## Value of the pressure for a chosen density of states near the Fermi level in K2TaCl6 (Fm-3m)

At which pressure does the density of states near the Fermi level of K2TaCl6 (Fm-3m) reach 0.773 states/eV per atom, within 0.005 states/eV per atom? PBE calculations in ABINIT 10.8.3 answer this. Structural relaxation preceded these calculations and used PBEsol. Calculations are available only at the following settings: 0, 0.5, 1 and 2 GPa.

The search begins at 1 GPa, with a result of 0.747 states/eV per atom. The result lies below the target, and one run cannot show which way to move. The run at 0.5 GPa gives 0.771 states/eV per atom. The target of 0.773 states/eV per atom is thus met within the tolerance, and the search stops here.